I looked for the pressure at which the effective electron mass of Ba3B2As4 (P2_12_12_1) hits 0.622 mₑ (tolerance 0.020 mₑ), using PBEsol in the unnamed plane-wave code. Runs are only available at 0, 2, 4 and 6 GPa.

A first run at 0 GPa gives 0.697 mₑ.

The value from the first run, at the edge of the available settings, is too high. That leaves one direction only, and 2 GPa gives 0.609 mₑ.

That meets the target of 0.622 mₑ within the tolerance, so no further runs are needed.

For exactly 0.622 mₑ, interpolation gives about 1.70 GPa.